The aim was to find the strain along [010] under uniaxial stress at which the transverse strain of Al5NiCu2Rh2 (C2/m) came to 0.43 %, within 0.04 %. The runs used PBEsol in VASP. Only a fixed set of settings was available for the simulations: -1.6, -0.8, +0.8 and +1.6 %.

At +0.8 %, the starting point, the result was −0.20 %.

With the current value too low, the search drew on a basic fact: a crystal that is stretched in one direction usually shrinks across it. Following it, the next run was made at −1.6 % and gave 0.44 %. That settled it. The result lay within the tolerance, and two runs had been enough.